We search among 11 crystals that contain zinc for one with a longitudinal speed of sound of 4.9 km/s within 0.1 km/s, computing one candidate after the other with SevenNet-l3i5 in SevenNet 0.13.0. The table below lists the known mean atomic mass of each candidate.

| candidate | structure | mean atomic mass (u) |
|---|---|---|
| MgZnIn4O8 | F-43m | 48 |
| ZnCuO2 | I4_1/amd | 40 |
| ZnCdO2 | P3m1 | 52 |
| Zn5Hg2TeS6 | R3m | 75 |
| MgZnO2 | R-3m | 30 |
| Sr4MgZnN4 | Cmmm | 50 |
| MgZnSe2 | Cmmm | 62 |
| MgSc2ZnAl2O8 | Imm2 | 26 |
| ZnSnAs2 | P-4m2 | 83 |
| Sc2Zn3O6 | R3m | 35 |
| Mg2ZnCd3Te6 | P31m | 101 |

For crystals that contain zinc, earlier results link a higher mean atomic mass mostly to a lower longitudinal speed of sound. We pick candidates with this in mind. The search begins with ZnSnAs2 and obtains 3.8 km/s. That is too low, so we take a crystal with a lower mean atomic mass: MgZnSe2, with 62 u. It gives 4.0 km/s. We need a lower mean atomic mass and take MgZnIn4O8, with 48 u. It returns 5.9 km/s. A straight line through the last two results places the target at a mean atomic mass of about 55 u. Among the remaining candidates, ZnCdO2 comes nearest, with 52 u, and gives 4.9 km/s. That matches the target 4.9 km/s within the tolerance, and the search stops at this crystal after four runs.